We ask at which biaxial strain in its plane the ionisation energy of SnS2 (single layer) reaches 6.998 eV, within 0.010 eV, and answer with LDA calculations in GPAW. Runs are available at 0, +0.75, +1.5 and +3 % and at no other setting.

A first calculation at 0 % gives 6.878 eV. The opening run at the edge of the range returns a value below the target. That leaves settings on one side only, and +0.75 % comes next, with a result of 6.940 eV. The linear estimate from the last two runs points to about +1.45 %, so we run at +1.5 %, the closest available setting. It yields 6.997 eV. This is within the tolerance, so the search ends.